**Setting the maximum zone-centre vibration frequency of InP (zinc blende) by share of P replaced by As**

Target: a maximum zone-centre vibration frequency of 310.51 cm⁻¹ for InP (zinc blende), to within 1.00 cm⁻¹, by varying the share of P replaced by As. Calculations were done with PET-OMAD-S in UPET 0.3.1. Only 0, 25, 50, 75 and 100 % can be used as settings for the runs.

At 50 % the result is 306.26 cm⁻¹. The value is below the target. With only one point the direction is unclear, so a second run at 100 % was made, giving 208.75 cm⁻¹.

That step went the wrong way, so we tried 25 %, on the other side, which gives 313.32 cm⁻¹. No setting meets the tolerance. The target of 310.51 cm⁻¹ lies between the results for the neighbouring settings 25 % and 50 %, but neither is close enough. The closer is 25 %, at 313.32 cm⁻¹. A straight line between the two results reaches the target at about 35 %.

All runs are collected in the following table, in the order in which they were performed.

| share replaced (%) | max. vibration at Γ (cm⁻¹) |
|---|---|
| 50 | 306.26 |
| 100 | 208.75 |
| 25 | 313.32 |